The target was a shear modulus of 50.3 GPa, with a tolerance of 2.0 GPa, and the candidates were 15 crystals that contain copper. Each run used PET-MAD-S 1.6 in UPET and covered a single candidate. Earlier calculations had given the volume per atom for every candidate. These values are collected in the following table.

\begin{tabular}{lrr}
\hline
candidate & structure & volume per atom (Å³) \\
\hline
TiAl4Cu & Cmme & 16.0 \\
Cu3Au & Cu3Au type & 13.1 \\
CuI & zinc blende & 27.2 \\
YVCu2Si4 & P4mm & 15.1 \\
CuAsN2 & P1 & 11.7 \\
AlCuAgPd & F-43m & 14.3 \\
NaCuI2 & P4/mmm & 27.5 \\
Ga2Cu2TeS3 & C2 & 20.6 \\
GaCuTeS & Cc & 22.7 \\
ZrCuN2 & P3m1 & 11.8 \\
Ti3Cu2W & P4/mmm & 14.8 \\
Cu3Ag3Sn2 & Pm & 16.5 \\
AlCuAgIr & P3m1 & 14.4 \\
ScCu2IN2 & P-6m2 & 14.4 \\
ZrZnCu2Se4 & I-42m & 23.0 \\
\hline
\end{tabular}

Among crystals that contain copper, earlier results showed that the shear modulus was mostly lower where the volume per atom was larger. The search followed this trend.

We began with ZrCuN2 and obtained 70.2 GPa.

Since the last result was too high, a candidate with a larger volume per atom was taken. For TiAl4Cu (16.0 Å³), 23.4 GPa was obtained.

From the last two results, a linear estimate gave a volume per atom of about 13.6 Å³. Of those not yet calculated, Cu3Au was nearest at 13.1 Å³. It gave 49.0 GPa.

The result was within the tolerance of the target, which identified this crystal as the one sought.